**GaP (zinc blende): biaxial strain in the (110) plane needed for a given volume per atom**

GaP (zinc blende), volume per atom. Want 21.006 Å³, within 0.020 Å³. Will scan biaxial strain in the (110) plane. SevenNet-l3i5 calculations in SevenNet. We can compute at -0.5, 0, +0.5 and +1 % and at no other settings.

Initial setting 0 %. Got 20.857 Å³. +1 % is next, because stretching a crystal usually gives it more volume and the value so far is too low. It gives 21.138 Å³. From a straight line through the last two results: about +0.53 %. Nearest setting, +0.5 %, gives 20.996 Å³. That is within the tolerance. We stop here.